The task is to find, among 14 crystals of two elements, a crystal whose minimum direct gap is 1.68 eV, allowing a deviation of 0.20 eV. We calculate the candidates one after another with PBE+D3 in CP2K.

We start from earlier calculations, which provide the formation energy of each candidate. The following table summarizes them.

```
candidate    structure  formation energy (eV/atom)
Bi2Se3            R-3m                       -0.40
CdBr2             R-3m                       -1.06
GaN           wurtzite                       -0.57
SrO        zinc blende                       -2.61
SnO2            P6_222                       -1.04
Si3N4           P6_3/m                       -1.19
SiC        zinc blende                       -0.27
GeS2          P4_2/nmc                       -0.38
CdI2              R-3m                       -0.84
SnS2             Fd-3m                       -0.42
CaF2          fluorite                       -3.96
SrO          rock salt                       -2.80
SiO2            rutile                       -2.67
SrF2          fluorite                       -3.96
```

Earlier results for crystals of two elements show that those with a higher formation energy mostly have a smaller minimum direct gap. We use this trend to guide our choice.

The first candidate is SrF2, with a calculated minimum direct gap of 6.90 eV.

Since the value is too high, the next candidate should have a higher formation energy. We take CdI2 (-0.84 eV/atom) and find 2.21 eV.

From a straight line through the last two results we estimate a formation energy of about -0.49 eV/atom. The best match among the remaining crystals is SnS2 (-0.42 eV/atom), for which we find 1.15 eV.

If we draw a straight line through the last two results, we expect the target near a formation energy of -0.63 eV/atom. The closest remaining crystal is GaN (-0.57 eV/atom), which yields 1.71 eV.

This crystal meets the target within the tolerance, which concludes the search.